We wish to know the biaxial strain in the (001) plane at which the strain normal to the plane of TaPb2BiO6 (Amm2) comes to −0.94 %, give or take 0.20 %. Calculations with PBEsol, carried out in VASP, will settle the question. Only the settings -1, -0.5, +0.5 and +1 % can be computed. Intermediate values are not available.

At −1 % the calculation gives 1.82 %. As the current value is too high and a crystal that is stretched in a plane usually gets thinner across it, the search moves to +0.5 %. This gives −0.87 %. This meets the target of −0.94 % within the tolerance, and the search ends after two runs.